Using MACE-MPA-0 in MACE, we search for the strain along [100] under uniaxial stress that gives Ti3Al8Mo (Amm2) a uniaxial stress of 1.46 GPa, within 0.10 GPa. At settings other than -1.5, -0.75, +0.75 and +1.5 %, no runs could be done.

We start at -1.5 %, which gives -1.47 GPa. Up to this point the value was too low. It is known that more stretching needs more tensile stress, so the search moved to -0.75 % and obtained -0.74 GPa. A linear estimate from the last two runs puts the target at about +1.51 %, so the next run is at +1.5 %, the nearest setting available. It gives 1.44 GPa. The difference from the target is within the tolerance, and the search was complete after three runs.